## A target minimum direct gap among crystals of four elements

Suppose we want a crystal with a minimum direct gap of 2.37 eV, give or take 0.20 eV, among 12 crystals of four elements. We calculate the minimum direct gap of the candidates one by one with mBJ, using VASP. The structures themselves come from an earlier relaxation with PBEsol, not from the method used for the properties. For each candidate we already know the mean atomic mass, as the following table shows.

\begin{tabular}{lrr}
\hline
candidate & structure & mean atomic mass (u) \\
\hline
MgSnSeS & R3m & 63.5 \\
NaSn2BiO6 & Cmm2 & 56.5 \\
Al2InAsP2 & I-4m2 & 50.9 \\
AlAgPt3O8 & R3m & 65.2 \\
CsLiNiF6 & F-43m & 34.7 \\
ScAlCu2O4 & P2/m & 32.9 \\
Na2TaNbO6 & Amm2 & 41.6 \\
Zn3Hg2SeS4 & Imm2 & 80.5 \\
CsNaSeO4 & P-3m1 & 42.7 \\
Cs2GaInSe4 & I-42m & 95.8 \\
ZrTiCd2O6 & R3 & 46.0 \\
YScAl2O6 & R3 & 28.4 \\
\hline
\end{tabular}

For crystals of four elements, earlier results show that the mean atomic mass and the minimum direct gap mostly move in opposite directions, so that a higher mean atomic mass goes with a smaller minimum direct gap. We used this trend to pick the next candidate. Our first choice is Zn3Hg2SeS4, with a calculated minimum direct gap of 1.72 eV. This is too low, so we next take a crystal with a lower mean atomic mass: AlAgPt3O8, whose mean atomic mass is 65.2 u. It gives 1.58 eV. The result for AlAgPt3O8 does not fit the rule of thumb, since it lies further from the target than before. More than the mean atomic mass must play a part, so we keep searching. Since we are below the target, we look for a lower mean atomic mass. For Al2InAsP2 it is 50.9 u, and the result is 2.51 eV. This crystal fulfils the target of 2.37 eV. It is the one we were looking for, found after three runs.